### Which of the crystals of space group P3m1 comes closest to the target transverse speed of sound

The question for this part of the work was which of 13 crystals of space group P3m1 reaches a transverse speed of sound of 2.50 km/s, within 0.10 km/s. We answered it with PET-OMat-S calculations in UPET, one candidate after another. We started from the known mean atomic mass of all candidates, given in the table below.

| candidate | mean atomic mass (u) |
|---|---|
| Zn4TeS3 | 61 |
| HfTaCrN3 | 76 |
| Mn2TeSe | 79 |
| HfSnC2 | 80 |
| In2BSb2As | 93 |
| Ga2CS | 46 |
| Al2GaIn3N6 | 46 |
| VCrMo4N6 | 48 |
| MnCrGeP | 53 |
| CrMoCN | 43 |
| AlCuAg2 | 77 |
| Al3SbAs2 | 59 |
| Mg4ZnHgAs4 | 66 |

The selection was guided by the trend seen earlier for crystals of space group P3m1, in which a higher mean atomic mass mostly comes with a lower transverse speed of sound.

1. The first candidate was Mn2TeSe, whose transverse speed of sound came out as 1.59 km/s.
2. With the value below the target, we moved to Mg4ZnHgAs4, whose mean atomic mass of 66 u is lower, and found 1.94 km/s.
3. Since the value lay below the target, the next candidate was Al3SbAs2, which has a lower mean atomic mass of 59 u, and its calculation returned 2.99 km/s.
4. A straight line through the last two results puts the target at a mean atomic mass of about 62 u. Of the remaining candidates, Zn4TeS3 comes nearest with 61 u, and it gave 2.51 km/s.

With this result the sought crystal had been found, and no further candidates were examined.